Among 10 films that contain chlorine, a crystal with an electron affinity of 4.2 eV, within 0.1 eV, is sought. Candidates are calculated one after the other with r2SCAN in VASP 6.6.1. The structures used here had been relaxed beforehand with PBEsol.

Values of band gap from earlier calculations are given below for each candidate.

```
candidate,crystal structure,film,band gap (eV)
KNaCl2(110),–,"9 Å, Na at the surface",4.921
Na3Ag2Cl5(001),–,"14 Å, Ag at the surface",2.268
Cd2PCl(11-20),P3m1,8.6 Å,1.216
PbHCl(11-20),P6_3/mmc,7.8 Å,1.331
Li2AgCl3(010),Immm,13.1 Å,3.486
Sr3Cl2F4(111),–,"10 Å, Cl at the surface",5.966
K3S2Cl3O7(010),–,"8 Å, S at the surface",3.795
Tl2BrCl(11-20),R-3m,9.1 Å,3.322
CsTlICl(110),P4mm,17.1 Å,3.113
Cs2SnBrCl5(100),I4mm,3.7 Å,3.304
```

Earlier results for films that contain chlorine show that those with a larger band gap mostly have a smaller electron affinity. This trend is used to guide the choice of candidates.

A first calculation was made for Sr3Cl2F4(111), giving 3.0 eV.

To bring the result up, a candidate with a smaller band gap is needed. The next calculation is for K3S2Cl3O7(010), with a band gap of 3.795 eV, and gives 2.6 eV.

The result for K3S2Cl3O7(010) moved away from the target, against the rule of thumb, so the band gap is evidently not all that counts. The search was continued. To bring the result up, a candidate with a smaller band gap is needed. The next calculation is for PbHCl(11-20), with a band gap of 1.331 eV, and gives 3.2 eV.

Since the result was too low, Cd2PCl(11-20) was chosen next for its smaller band gap of 1.216 eV. A value of 4.3 eV was obtained.

This is the crystal that was looked for, and no further candidates are examined. In total, four runs were required.